**Matching a required band gap within a set of crystals of space group Pnnm**

Search over 9 crystals of space group Pnnm for a band gap of 3.6 eV, to within 0.2 eV. Calculations: PBEsol in the unnamed plane-wave code, one crystal at a time.

Candidates with their known mean atomic mass:

<table>
<tr><th>candidate</th><th>mean atomic mass (u)</th></tr>
<tr><td>InS</td><td>73</td></tr>
<tr><td>CaCl2</td><td>37</td></tr>
<tr><td>CaBr2</td><td>67</td></tr>
<tr><td>ZnF2</td><td>34</td></tr>
<tr><td>NiS2</td><td>41</td></tr>
<tr><td>InHO2</td><td>37</td></tr>
<tr><td>RuP2</td><td>54</td></tr>
<tr><td>W2C</td><td>127</td></tr>
<tr><td>OsSb2</td><td>145</td></tr>
</table>

Earlier results for crystals of space group Pnnm show that those with a higher mean atomic mass mostly have a smaller band gap. Used this to choose the next candidate. Started with OsSb2. Its band gap comes out at 0.3 eV. The value is too low, so the next pick has a lower mean atomic mass. InS, with 73 u, gives 0.8 eV. Too low, so next a crystal with a lower mean atomic mass: ZnF2 (mean atomic mass 34 u), which gives 3.5 eV. This is the crystal sought (target 3.6 eV). Search stopped after three runs.